Here the task is to tune the biaxial strain in the (001) plane until the density of MgF2 (rutile) is 3.35 g/cm³, within 0.01 g/cm³. The runs are done with r2SCAN in VASP. You can only run the calculation at the following settings: -3, -2, -1 and 0 %.

The calculation at 0 % comes out at 3.21 g/cm³.

The current value is too low. We know that stretching a crystal usually lowers its density. That points to -2 % as the next setting, and it gives 3.30 g/cm³.

Fitting a straight line through the last two runs gives about -3.1 % for the target. The next run is therefore at -3 %, the nearest available setting, and gives 3.35 g/cm³.

This lies within the tolerance of the target, so no further runs are needed.